At which biaxial strain in the (001) plane would the volume per atom of Cs2SnCl6 (Fm-3m) come to 31.983 Å³, within 0.030 Å³? This was determined by r2SCAN calculations in GPAW. The set of settings at which runs could be made was restricted to -1, -0.5, 0, +0.5 and +1 %.

The first run, at 0 %, gave 31.671 Å³. At this point the result was too low. It is known that stretching a crystal usually gives it more volume. The search therefore moved to +0.5 %, which gave 31.839 Å³. A linear estimate from the last two runs put the target at about +0.93 %, so the next run was made at the nearest available setting, +1 %. It gave 32.001 Å³. The tolerance was met at this point, and the search ended.